Target: a volume per atom of 19.6 Å³, within 1.0 Å³. The candidates are 14 crystals of three elements. Their volume per atom is calculated one by one with PET-OMat-S+D3(BJ) in UPET.

Each candidate's mean atomic mass is given in the following table.

```
candidate  structure  mean atomic mass (u)
K8SeS3         Pm-3m                  40.7
ZrHf3O8         Pmm2                  62.9
LiSbS2          R-3m                  48.2
Ga4SbAs3       P-43m                  78.2
Be3CdSe4       P-43m                  56.9
Cd3HgTe4          Cm                 131.0
Ga8Se5S3          Pm                  65.6
Si6GeSn5        P3m1                  69.6
AlB2N3            R3                  15.1
Ga2TeS         P-6m2                  74.8
La2GeI2         R-3m                 120.8
Si4SnC5          R3m                  29.1
InAlN2          R-3m                  42.5
K4SeS         P4/mmm                  44.6
```

The candidates are crystals of three elements. For such crystals of three elements, earlier results link a higher mean atomic mass with a larger volume per atom in most cases. The choice relies on this link.

Si4SnC5 is calculated first. Its volume per atom is 11.3 Å³.

Too low. The next pick is Be3CdSe4, whose mean atomic mass is higher, at 56.9 u. The result is 19.4 Å³.

This crystal is the one sought. The search ends.